Which of the crystals of space group P-6m2 has the wanted bulk modulus

Out of 12 crystals of space group P-6m2, we want the one with a bulk modulus of 80.90 GPa, within 10.00 GPa. Calculations use SevenNet-l3i5 in SevenNet and treat one candidate at a time. The table below lists the volume per atom for each candidate, taken from earlier calculations.

```
candidate,volume per atom (Å³)
Eu2Sc2As2C,23.8
Hf4AlGeC2,16.5
Al3Cu5,13.7
Al3Cu3Ru2,14.7
ZrMoN2,11.3
AlGaIn2Se6,25.6
TiMo2C3,10.4
ZnCr4SiC2,10.9
GaCu2Bi,19.0
NbCo6Mo,11.8
Ta2MoN3,10.7
Co2AuSn,17.1
```

In earlier work on crystals of space group P-6m2, crystals with a larger volume per atom mostly had a lower bulk modulus. We rely on this trend, within crystals of space group P-6m2, to pick the next candidate.

Starting with AlGaIn2Se6, we find a bulk modulus of 51.77 GPa.

The result is below target, so Eu2Sc2As2C, with a smaller volume per atom of 23.8 Å³, is next. It gives 66.29 GPa.

As the value falls short of the target, the next candidate is chosen with a smaller volume per atom. This is GaCu2Bi (19.0 Å³), which yields 76.72 GPa.

This crystal matches the target of 80.90 GPa, and the search ends after three runs.